Using PBEsol in VASP 6.6.1, we calculate the ionisation energy of 12 films with (101) faces one by one until one reaches 4.61 eV, within 0.10 eV. The table below lists the mean nearest-neighbour distance of each candidate, taken from earlier calculations.

| candidate | crystal structure | film | mean nearest-neighbour distance (Å) |
|---|---|---|---|
| Na4SeS(101) | P4/mmm | 15.3 Å | 2.8355 |
| Bi2SeO2(101) | I4/mmm | 11.1 Å | 2.3542 |
| Li4WO4(101) | I4/m | 8.7 Å | 1.8778 |
| TiO2(101) | – | 10 Å, O at the surface | 1.8413 |
| NiS(101) | P4_2/mmc | 8.5 Å | 2.1197 |
| LaBiSe2O(101) | P4/nmm | 7.9 Å | 2.5185 |
| Gd2SeO2(101) | I4/mmm | 3.6 Å | 2.2785 |
| InTe(101) | I4/mcm | 8.1 Å | 2.8722 |
| ZrGeO4(101) | I4_1/a | 8.8 Å | 1.8237 |
| Cu2SiO4(101) | I-42m | 3.9 Å | 1.6910 |
| Pt3S2O(101) | – | 9 Å, O at the surface | 2.1550 |
| NaMgSb(101) | P4/nmm | 11.8 Å | 2.9354 |

To choose among the candidates, we use what earlier results for films with (101) faces show: a larger mean nearest-neighbour distance mostly comes with a lower ionisation energy. The search starts with Pt3S2O(101), which gives 5.32 eV. Because this is too high, we try Bi2SeO2(101), which has a larger mean nearest-neighbour distance (2.3542 Å), and obtain 4.60 eV. With this result the search is complete, and this is the crystal that was looked for.